This entry records a search for the strain along a shortest lattice vector under uniaxial stress at which MoS2 (single layer) has an electron affinity of 4.261 eV, to within 0.010 eV. All runs use HSE06 in VASP. All calculations start from geometries relaxed with PBE. The accessible settings are limited to -2, -1, 0, +1 and +2 %, and the answer is therefore confined to these values.

Starting at 0 %, the calculation yielded 4.194 eV.
As the value is too low and the direction is not yet known, a second point was calculated at −2 %. The result was 4.049 eV.
According to a linear estimate based on the last two runs, the target lies at about +0.9 %. The nearest possible setting is +1 %, and it gave 4.263 eV.
This result falls within the accepted tolerance around the target of 4.261 eV. No further setting was tested.